With PBEsol in the unnamed plane-wave code, 11 crystals of three elements are calculated one at a time until a Drude plasma energy within 0.1 eV of 3.4 eV is found. The Fermi velocity of each candidate is known from earlier calculations and is listed below.

```
candidate         mean Fermi velocity (×10⁵ m/s)
W2SiB (P-6m2)                               3.85
NbAlC2 (P3m1)                               3.95
TaNbC2 (P4/mmm)                             8.67
TiMoC (R3m)                                 2.64
TaMoN (R3m)                                 4.07
Ti2AlAg (I4/mmm)                            3.30
HfTaC2 (R-3m)                               7.49
Cu2AgPt (P4mm)                              8.01
AgIrW2 (Pmm2)                               3.94
TiTaC2 (P-4m2)                              5.51
TaNbGe2 (P-6m2)                             3.75
```

Earlier work on crystals of three elements shows that a higher Fermi velocity is mostly found together with a higher Drude plasma energy, and this is used to direct the search.

First to be calculated is TaNbC2, with 7.8 eV. Above target. Next: TiMoC, lower Fermi velocity (2.64 ×10⁵ m/s). Result: 3.4 eV. This crystal is therefore the one sought, and no further candidates are examined.